This search looks for a transverse speed of sound of 1.93 km/s, within 0.01 km/s, among 11 crystals of space group P4/mmm that contain platinum. Each candidate is calculated in turn with EAM in LAMMPS. The following table gives the known mean atomic mass for all candidates.

```
candidate  mean atomic mass (u)
Fe2Ni9Pt                  69.58
Zr2CuPt                  110.27
Fe5Ni2Pt3                 98.19
Co6PdPt                   81.89
AlCuPt6                  157.63
Co2PdPt                  104.84
FeCo6Pt7                 126.79
Fe3Ni4Pt                  74.67
FeCo6Pt                   75.57
Fe3Pd2Pt                  95.91
FePdPt2                  138.11
```

Earlier results for crystals of space group P4/mmm that contain platinum show that a higher mean atomic mass mostly goes with a lower transverse speed of sound. This trend guides the choice of candidates.

We compute Fe3Pd2Pt first and obtain 2.16 km/s.

The value lies above the target, so we move to a higher mean atomic mass. FePdPt2 has 138.11 u and gives 2.11 km/s.

Since the value is above the target, we try AlCuPt6, with a higher mean atomic mass of 157.63 u. This gives 1.94 km/s.

This crystal is therefore the one sought, and the search ends.